Target: density of Al3Fe (Cu3Au type) equal to 4.442 g/cm³, tolerance 0.009 g/cm³. Variable: biaxial strain in the (110) plane. Method: PET-OMAD-S. Program: UPET. Runs are available only at the following settings: -3.6, -2.4, -1.2 and 0 %.

The first run is made at 0 % and gives 4.258 g/cm³. Because stretching a crystal usually lowers its density, and the value obtained so far is too low, the search moves to −1.2 %. This run gives 4.323 g/cm³. The last two results, joined by a straight line, put the target near −3.4 %. The run is made at −3.6 %, the closest available setting, and gives 4.441 g/cm³. This value lies within the tolerance around the target of 4.442 g/cm³, so the search stops here.